Strain along [111] under uniaxial stress as a control on the volume per atom of CdTe (zinc blende)

Calculations with PET-OMat-S+D3(BJ) in UPET are used to determine the strain along [111] under uniaxial stress at which CdTe (zinc blende) has a volume per atom of 34.459 Å³, to within 0.020 Å³. No settings other than -3, -2, -1 and 0 % were considered in the runs.

At 0 %, the initial run returns 34.727 Å³.

The current value is too high, and the physics offers a clear guide here: stretching a crystal usually gives it more volume. Following this, the search turns to -1 %, where the value is 34.606 Å³.

Fitting a straight line to the last two results gives an estimate of about -2.2 %. The nearest available choice is -2 %, where the calculation returns 34.462 Å³.

This meets the target of 34.459 Å³ within the tolerance, which concludes the search after three runs.